Using VASP with PBE, candidates from 8 crystals of space group Pm-3n are calculated one by one until the elastic constant C44 matches 37.5 GPa within 1.0 GPa. From earlier calculations, the formation energy is already known for each candidate:

| candidate | formation energy (eV/atom) |
|---|---|
| Ta3Au | -0.0401 |
| Nb3Pt | -0.4180 |
| Mo3Si | -0.3204 |
| TiMo3 | 0.0047 |
| Nb3Si | -0.3762 |
| Nb3Au | -0.1122 |
| Nb3Sb | -0.2929 |
| Ta3Sb | -0.0889 |

To pick the next candidate, we use a trend seen in earlier results for crystals of space group Pm-3n: a higher formation energy mostly comes with a lower elastic constant C44. The search begins with Mo3Si, whose elastic constant C44 is 111.4 GPa. That is too high, so the next candidate should have a higher formation energy: TiMo3, with 0.0047 eV/atom. It gives 38.1 GPa. Since the result lies within the tolerance, the search is over and this crystal is the one sought.